Dependence of the volume per atom of Cd4Te2SeS (Amm2) on the share of Cd replaced by Zn

To determine the share of Cd replaced by Zn at which Cd4Te2SeS (Amm2) attains a volume per atom of 25.48 Å³, within 0.20 Å³, a series of Stillinger-Weber calculations was carried out in LAMMPS. Only the settings 0, 25, 50, 75 and 100 % can be examined, as the runs are restricted to these values.

A first run at 25 % produces 28.51 Å³. This is too high, and a single run does not show in which direction to move, so a second calculation is made at 0 %. It gives 29.93 Å³.

A straight line through the last two results reaches the target at about 78 %. The nearest available setting is 75 %, which gives 26.08 Å³. Since the change was in the right direction but too small, a run at 100 % follows, which gives 24.92 Å³. Although the target of 25.48 Å³ lies between the values obtained at the neighbouring settings 75 % and 100 %, neither value is within the tolerance, so the search found no setting. The nearest result, 24.92 Å³, belongs to 100 %, and interpolating along a straight line gives about 88 % as the point where the target would be reached.